Among 14 crystals of space group Immm, the search is for one with a longitudinal speed of sound of 7.75 km/s within 0.20 km/s, using MACE-MPA-0+D3(BJ) calculations in MACE 0.3.16, one candidate at a time. For each candidate, the volume per atom is already known from earlier calculations:

| candidate | volume per atom (Å³) |
|---|---|
| LuTaO4 | 12.8 |
| Si2GeSnO8 | 9.4 |
| SrZn2O3 | 12.5 |
| SrCd2O3 | 15.0 |
| SrCa2O3 | 15.8 |
| Si3SnO8 | 9.1 |
| Ba3SrO8 | 16.5 |
| Mg2SnSe3 | 22.5 |
| YSc2N3 | 12.4 |
| Li2AgCl3 | 18.2 |
| Mg6SiGe2 | 20.6 |
| HfSi2SnO8 | 10.1 |
| Mg2SnTe3 | 27.3 |
| YSc2In2N5 | 12.4 |

Guiding the choice is a trend seen in earlier results for crystals of space group Immm, where a larger volume per atom mostly goes with a lower longitudinal speed of sound. A first calculation, for Si2GeSnO8, yields a longitudinal speed of sound of 8.88 km/s. Too high. Next comes SrZn2O3, whose volume per atom is larger, at 12.5 Å³, and its result is 5.94 km/s. From a linear estimate through the last two results, the target lies near a volume per atom of 10.6 Å³. The closest remaining candidate is HfSi2SnO8, at 10.1 Å³, which gives 7.87 km/s. This crystal is the one the search was looking for, found after three runs.